I wanted to find the biaxial strain in the (001) plane at which Ca2ZnO3 (Immm) has a minimum direct gap of 2.5 eV, give or take 0.1 eV, and used PBE in VASP 6.6.1 to get there. Keep in mind that I can only compute at 0, +1.2, +2.4 and +3.6 %.

My first run was at 0 %, which gives 2.8 eV.

With the first run placed at one end of the range of settings and its result too high, all remaining candidates lie on a single side. Among them, +1.2 % comes next, and it gives 2.7 eV.

From a linear estimate on the last two runs, the target should be at about +3.6 %. I went with +3.6 %, the nearest option, and it gives 2.3 eV.

Fitting a straight line to the last two points puts the target near +2.4 %, so I ran the closest available setting, +2.4 %, and got 2.5 eV.

That falls inside the tolerance, and the search took four runs in total.